Goal: a Debye temperature of 318 K, within 5 K, among 9 crystals of space group Cmm2. One candidate per run, calculated with EAM in LAMMPS 22 Jul 2025.

Each candidate's volume per atom, as obtained in earlier calculations, is given here.

| candidate | volume per atom (Å³) |
|---|---|
| TiTaW2 | 16.76 |
| FeCo7 | 11.15 |
| Ta2W3Mo | 16.45 |
| W3Mo5 | 15.75 |
| TaW2Mo | 16.25 |
| Co7Cu | 11.20 |
| Ni3Pd5 | 13.61 |
| TaAgW2 | 17.02 |
| Ta5W3 | 17.08 |

In earlier results on crystals of space group Cmm2, volumes per atom and Debye temperatures mostly move in opposite directions, a larger volume per atom going with a lower Debye temperature. The search relies on this.

The search starts with FeCo7, whose Debye temperature comes out as 394 K. Too high. A candidate with a larger volume per atom is next, W3Mo5 (15.75 Å³), which gives 420 K. W3Mo5 runs against the heuristic: its result lies further from the target. Other factors than volume per atom matter, so the search continues. Next, with a larger volume per atom: Ta5W3 (17.08 Å³), giving 296 K. A straight line through the last two results puts the target at a volume per atom of about 16.84 Å³. Of the remaining candidates, TiTaW2 comes nearest (16.76 Å³) and gives 316 K. This crystal is the match, found after four runs.